The candidates are 14 crystals of space group R3m that contain phosphorus. The goal is an effective hole mass of 0.131 mₑ, within 0.007 mₑ. We calculate the effective hole mass of one candidate after another, with LAK in VASP. All structures had been relaxed with PBEsol first. That is a different method from the one used here. The table below gives the band gap for each candidate. The values come from earlier calculations.

```
candidate	band gap (eV)
AlIn4P5	2.000
Ga3In4AsP6	1.067
In7AsP6	1.301
AlB3P2N2	1.398
AlGa3P4	2.258
Al5SbAs2P2	0.770
Ga5SbAs2P2	0.300
In4As3P	0.784
Ga3InP4	1.919
Ca3BiPO8	2.058
B2PN	0.724
GaIn3P4	1.384
AlIn6As2P5	1.358
Al4InAs3P2	1.408
```

We choose by band gap. For crystals of space group R3m that contain phosphorus, a larger band gap has mostly gone with a larger effective hole mass. We begin with Ga3InP4 and get 0.313 mₑ. Above the target. The next candidate, Al4InAs3P2, has a smaller band gap of 1.408 eV. It gives 0.336 mₑ. This is further from the target, not closer. So the band gap is not the only factor. We go on with the search after Al4InAs3P2. Since the value exceeded the target, In7AsP6, with its smaller band gap of 1.301 eV, was taken next, giving 0.269 mₑ. Too high. Next is Ga3In4AsP6, whose band gap is smaller (1.067 eV). The result is 0.306 mₑ. The rule of thumb did not hold for Ga3In4AsP6. Its result moved away from the target. The band gap is not all that counts. The search goes on. Going to a smaller band gap because the value is too high: In4As3P, band gap 0.784 eV, result 0.131 mₑ. This crystal matches the target. The search ends.